The aim of this search is to find the pressure at which the minimum direct gap of PbSe (rock salt) reaches 0.56 eV, within 0.02 eV. The question is answered with r2SCAN calculations in VASP. Only the settings 0, 2, 4 and 6 GPa are available for the runs.

The initial run is made at 0 GPa and gives 0.67 eV.

The search began at one of the two extreme settings, and the value obtained there was too high. This leaves only the settings on a single side as options, and 2 GPa was run next. It gave 0.55 eV.

The value now agrees with the target of 0.56 eV within the tolerance, and the search is complete after two runs.

By interpolation between the calculated results, exactly 0.56 eV would correspond to a setting of about 1.83 GPa.